# Picking one of the crystals of space group I4_1/a by its minimum direct gap

The task was to find a crystal with a minimum direct gap of 0.57 eV, within 0.10 eV, among 12 crystals of space group I4_1/a. Calculations used PBEsol in VASP, one crystal after another.

The table shows the formation energy of the candidates, as found in earlier calculations.

| candidate | formation energy (eV/atom) |
|---|---|
| CaWO4 | −2.7002 |
| MoPbO4 | −1.8866 |
| RbReO4 | −1.8536 |
| LaNbO4 | −3.2581 |
| LaNbSe4 | −1.0616 |
| Na2Si2O5 | −2.5236 |
| SrMoSe4 | −0.7041 |
| LuBiO4 | −2.0845 |
| Li2Si2O5 | −2.6179 |
| KTcS4 | −0.4317 |
| NaReO4 | −1.7849 |
| BaWSe4 | −0.7514 |

Among crystals of space group I4_1/a, a higher formation energy had mostly gone with a smaller minimum direct gap in earlier results. We used this to choose.

1. BaWSe4 was calculated first. The minimum direct gap was 0.93 eV.
2. The result was above the target. We chose KTcS4, whose formation energy was higher at −0.4317 eV/atom. It gave 0.54 eV.

This was the one. It met the target of 0.57 eV, and the search ended after two runs.